The question is at which pressure the elastic constant C11 of Mg2Si (antifluorite) equals 131.33 GPa, to within 2.00 GPa. It is answered by PBEsol calculations carried out in VASP. Runs are available only at the following settings: 0, 2, 4 and 6 GPa.

The first run is made at 0 GPa and gives 119.86 GPa.

Run 1 was made at an extreme setting, and its result was too low. The search therefore continues on one side only, with 2 GPa. Result: 130.48 GPa. This value lies within the tolerance around the target of 131.33 GPa, so the search stops here.